At which pressure does the density of ScAl2Ga2N5 (R3m) reach 4.66 g/cm³, within 0.01 g/cm³? PBEsol calculations in VASP 6.6.1 are used to find out. Runs are available only at 0, 2.5, 5 and 10 GPa.

A first calculation at 2.5 GPa yields 4.49 g/cm³.

Because pressure raises the density, a value that is too low calls for a move toward 10 GPa. That run gives 4.66 g/cm³.

The value falls inside the tolerance, and the search ends here.